Biaxial strain in the (100) plane as a control on the density of CaTiSiO5 (C2/c)

For CaTiSiO5 (C2/c), the question is which biaxial strain in the (100) plane yields a density of 3.297 g/cm³ within 0.010 g/cm³. Calculations with PBEsol, carried out in GPAW, provide the answer. It should be kept in mind that the calculations were restricted to 0, +1.5, +3 and +4.5 %.

A first calculation at 0 % gives a value of 3.528 g/cm³. The current value is too high, and the physics offers a clear guide here: stretching a crystal usually lowers its density. Following this, the search turns to +3 %, where the value is 3.365 g/cm³. A linear estimate from the last two results places the target near +4.3 %. We therefore run at +4.5 %, the closest available setting, and obtain 3.290 g/cm³. With the result now inside the tolerance, the search ends. It required three runs in all.